**Screening of crystals that contain nitrogen for a target value of bulk modulus**

For 12 crystals that contain nitrogen, the task is to find one whose bulk modulus equals 49.70 GPa within 10.00 GPa, by calculating the bulk modulus of single candidates in UPET with PET-OMAD-S. The formation energy of each candidate is known from earlier calculations and is listed below.

| candidate | formation energy (eV/atom) |
|---|---|
| BN (wurtzite) | −1.3683 |
| Ta5WN6 (Cm) | −1.1521 |
| ZrIn3N4 (Pm-3m) | −0.2685 |
| GaB2N3 (Imm2) | −0.9140 |
| TiTaNbN3 (Amm2) | −1.4698 |
| Pb2HN (R-3m) | 0.4902 |
| Ti2Nb2CN3 (P4mm) | −1.4132 |
| NaLiAsPN4 (I-4) | −0.4492 |
| Al5GaIn2As6N2 (Cm) | −0.3577 |
| Y2Sc2InN5 (I4/mmm) | −1.4939 |
| Al2GaInN4 (P-42m) | −0.8478 |
| Li3Cu3AsN (Pmmm) | 0.1017 |

For crystals that contain nitrogen, earlier results indicate that the bulk modulus is mostly lower where the formation energy is higher. The candidates are chosen on this basis.

1. BN was calculated first and yielded 365.21 GPa.
2. As the last result is too high, Pb2HN, with a higher formation energy (0.4902 eV/atom), was calculated next and gave 52.90 GPa.

The target of 49.70 GPa is thereby met within the tolerance, and this crystal is identified as the one sought.